A search among sheets that contain sulfur for a given electron affinity

Among 9 sheets that contain sulfur, a crystal with an electron affinity of 5.32 eV, within 0.07 eV, is sought. Each candidate is calculated in turn with PBEsol using ABINIT. The band gap of each candidate is known from earlier calculations and is listed below.

```
candidate	band gap (eV)
HfSnS4	0.25
ZrS2	0.89
ZrHf2S6	1.05
SiS2	1.57
GeS2	1.40
Hf2TiS6	0.49
ZrHf4TiS12	0.72
GeSnS4	0.93
VReS4	1.31
```

In earlier results for sheets that contain sulfur, the electron affinity is mostly smaller when the band gap is larger. This relation is used to select the next candidate.

For SiS2, the first candidate, the electron affinity comes out as 3.95 eV. This is below the target, so the next candidate has a smaller band gap: ZrS2, with a band gap of 0.89 eV. It gives 5.96 eV. Drawing a straight line through the two latest results gives a band gap of roughly 1.11 eV. Among the candidates left, ZrHf2S6 (1.05 eV) is closest and gives 5.27 eV. The result agrees with the target of 5.32 eV within the tolerance. The search ends with this crystal.